The share of Ge replaced by Sn is sought at which SiGe (Pmma) has a bulk modulus of 73.9 GPa within 1.0 GPa. Each run is a PBE calculation in the unnamed code. Settings other than 0, 25, 50, 75 and 100 % are not available.

First run: 75 %, with 58.5 GPa. Too low, with no direction known from one run. A second run at 100 % gives 54.2 GPa. The change went the wrong way. At 25 %, on the other side, the result is 68.5 GPa. Not far enough yet. Continuing to 0 % gives 74.0 GPa. The target 73.9 GPa is met within the tolerance, which ends the search after four runs. Interpolated between runs, 73.9 GPa corresponds to about 0.5 %.